The aim here is to find the biaxial strain in the (001) plane for which C (diamond) has a volume per atom of 5.56 Å³, within 0.01 Å³, using MACE-MPA-0 calculations in MACE. Runs are limited to -3, -2, -1 and 0 %, and no intermediate settings are available.

Starting at -1 %, we obtain 5.64 Å³. Physically, stretching a crystal usually gives it more volume. As the value so far is too high, the next run was made with -3 %, which yields 5.47 Å³. A linear estimate from the last two results places the target near -1.9 %. We therefore run at -2 %, the closest available setting, and obtain 5.55 Å³. The deviation from the target is now within the tolerance. In all, three runs were made.